Using WC in SIESTA, the minimum direct gap is calculated for one candidate after another, in order to find which of 10 crystals of space group Imm2 reaches 0.421 eV within 0.050 eV. Earlier calculations provide the mean nearest-neighbour distance for every candidate, as shown below.

| candidate | mean nearest-neighbour distance (Å) |
|---|---|
| LaLuAl2O6 | 1.9778 |
| Al2GaAsP2 | 2.3959 |
| GaIn2AsP2 | 2.4959 |
| Ga2S3 | 2.2653 |
| Sc2GeTe2Se2 | 2.7097 |
| Al3Ga2As4P | 2.4468 |
| Ga5As3P2 | 2.4033 |
| Zn5TeSeS3 | 2.3770 |
| HfTi2SnO8 | 1.9677 |
| Al3SbAsP | 2.4798 |

Among crystals of space group Imm2, the minimum direct gap has in earlier results mostly fallen as the mean nearest-neighbour distance rises, and the search is guided accordingly.

1. Starting with Al3SbAsP, the calculated minimum direct gap is 1.133 eV.
2. The result lies above the target. The next choice is therefore Sc2GeTe2Se2, whose mean nearest-neighbour distance of 2.7097 Å is larger. Its result is 0.262 eV.
3. To raise the result, the search moves to a smaller mean nearest-neighbour distance: GaIn2AsP2, with 2.4959 Å, gives 0.364 eV.

Since the required mean nearest-neighbour distance should lie between 2.4798 Å and 2.4959 Å, as the results and the guiding rule indicate, and since no untried candidate has a mean nearest-neighbour distance in that interval, the search closes without a result. The closest value found was GaIn2AsP2's, 0.364 eV.